**Pressure needed to reach a target band gap in LaAlO3 (R-3c)**

At which pressure does the band gap of LaAlO3 (R-3c) reach 4.53 eV, within 0.01 eV? This is answered here by calculations with r2SCAN in Quantum ESPRESSO. The crystal structures were relaxed beforehand with PBEsol, a different method from the one used for the values here. Calculations are available only at the following settings: 0, 3, 6 and 12 GPa.

At 0 GPa, the starting point, the result is 4.57 eV.

The search began at one boundary of the settings, where the value proved too high. Moving to the only side left, it tries 3 GPa and finds 4.54 eV.

That result is close enough to the target of 4.53 eV, and no further runs are needed.